Finding a crystal with a wanted density among crystals of space group C2/m

Which of these 14 crystals of space group C2/m reaches a density of 10.32 g/cm³, to within 0.30 g/cm³? To find out, we run optB88-vdW calculations in SIESTA 5.4.2, one crystal after another. We already have the mean atomic mass of all candidates. Here it is:

| candidate | mean atomic mass (u) |
|---|---|
| TaNb4C5 | 61.26 |
| HfO2 | 70.16 |
| TaNb4P5 | 70.74 |
| InCu7O4 | 51.97 |
| CaC2 | 21.37 |
| Li2Au3H6 | 55.53 |
| HfSnO4 | 60.20 |
| Ta2CdO6 | 63.37 |
| CuAu3Sn4 | 141.16 |
| TiSiSn2O8 | 36.78 |
| IrTe2 | 149.14 |
| ZrO2 | 41.07 |
| Ni3Sn2Sb2 | 93.86 |
| Na6ZnSn2 | 48.97 |

In earlier results for crystals of space group C2/m, the density was mostly higher where the mean atomic mass was higher. We use that to pick the next candidate.

Our first calculation is for Li2Au3H6, with a result of 7.55 g/cm³.

Too low, so we pick a candidate with a higher mean atomic mass. Ni3Sn2Sb2 has 93.86 u and gives 8.18 g/cm³.

Since we fell short, the next choice is CuAu3Sn4, with a higher mean atomic mass of 141.16 u. Its result is 10.23 g/cm³.

This crystal meets the target within the tolerance. The search took three runs in total.